We look for an electron affinity of 3.37 eV, within 0.03 eV, among 8 films that contain selenium. Each candidate is calculated in turn with r2SCAN+D3(BJ) in VASP 6.6.1. All structures used here come from an earlier relaxation with r2SCAN.

The table below collects the band gap for every candidate, as found in earlier calculations.

| candidate | crystal structure | film | band gap (eV) |
|---|---|---|---|
| Cd3Se2S(100) | I-4m2 | 8.6 Å | 1.8 |
| SnSeS(110) | Imma | 10.6 Å | 0.9 |
| BiSeI(010) | Pnma | 8.5 Å | 2.2 |
| ZnHgSeS(11-20) | R3m | 8.1 Å | 1.5 |
| Mg3HgSe2S2(11-20) | P3m1 | 8.3 Å | 2.4 |
| MgHgSe2(11-20) | R3m | 6.4 Å | 1.8 |
| Zn3TeSeS(100) | Imm2 | 8.1 Å | 2.0 |
| Zn2TeSe(11-20) | P3m1 | 8.4 Å | 2.4 |

To choose among the candidates, we use what earlier results show for films that contain selenium: a larger band gap mostly comes with a smaller electron affinity.

The search begins with ZnHgSeS(11-20), whose electron affinity is 4.36 eV. That is above the target, so the next candidate has a larger band gap: Zn2TeSe(11-20), at 2.4 eV. It gives 3.37 eV. Since this lies within the tolerance, the search ends with this crystal.